## A target work function among films with (010) faces that contain silicon

Calculations with PBEsol in GPAW are used to find which of 12 films with (010) faces that contain silicon has a work function of 4.03 eV, within 0.05 eV. They are made for one candidate at a time.

The table below lists the mean nearest-neighbour distance of each candidate, as known from earlier calculations.

| candidate | crystal structure | film | mean nearest-neighbour distance (Å) |
|---|---|---|---|
| Si3GeSn6Pb2(010) | – | 8 Å, Pb at the surface | 2.681 |
| Ba6SiGe3Sb2(010) | – | 8 Å, Sb at the surface | 2.996 |
| Si3GeSn6As2(010) | – | 8 Å, As at the surface | 2.590 |
| HfPdSi(010) | Pnma | 3.8 Å | 2.547 |
| SiGeC(010) | Imm2 | 5.1 Å | 2.010 |
| PdPtSi2(010) | Pmn2_1 | 11.1 Å | 2.411 |
| ZrTiSi4(010) | Amm2 | 3.6 Å | 2.441 |
| ZrPtSi2(010) | Pmn2_1 | 11.5 Å | 2.510 |
| TaWSi4(010) | Cmmm | 16.0 Å | 2.581 |
| MoSiGe(010) | Fdd2 | 8.8 Å | 2.493 |
| Pt2SiGe(010) | P2_1/m | 3.6 Å | 2.436 |
| Ti2SiGe(010) | P-6m2 | 5.2 Å | 2.512 |

The choice is guided by what earlier results show for films with (010) faces that contain silicon: a larger mean nearest-neighbour distance usually comes with a smaller work function. First we calculate HfPdSi(010), which gives 4.56 eV. The result lies above the target. We therefore turn to a crystal with a larger mean nearest-neighbour distance, namely Si3GeSn6Pb2(010) (2.681 Å), and obtain 4.09 eV. To bring the value down, we move to a larger mean nearest-neighbour distance and take Ba6SiGe3Sb2(010), at 2.996 Å. The calculation gives 3.21 eV. At this point the search ends without a match. The results so far, together with the rule that guided the search, indicate that the crystal we want should have a mean nearest-neighbour distance between 2.681 Å and 2.996 Å. None of the untried candidates falls in that range. The closest result came from Si3GeSn6Pb2(010), at 4.09 eV.